Search of crystals of space group P2_1/c for a given band gap

Search across 10 crystals of space group P2_1/c. Target band gap: 5.10 eV ± 0.09 eV. Each candidate is run with HSE06@PBE in GPAW 26.7.0. Before this step, each structure was relaxed with PBE. Mean atomic mass, already available, per candidate:

```
candidate  mean atomic mass (u)
K2Li3GaO4                    23
Na2ZnS2                      35
Na2ZnSe2                     54
Na2ZnO2                      29
Na2ZnTe2                     73
LaNbO4                       49
HfSe2                       112
PbPSe3                       95
BaGa2As2                     85
CsGaSe3                      88
```

Among crystals of space group P2_1/c, earlier results link a higher mean atomic mass to a smaller band gap in most cases. The search uses this to pick the next candidate.

Starting with HfSe2, the band gap comes out as 1.40 eV. This lies below the target. A crystal with a lower mean atomic mass is tried next: K2Li3GaO4, at 23 u. The result is 5.10 eV. This crystal meets the target within tolerance. The search stops here.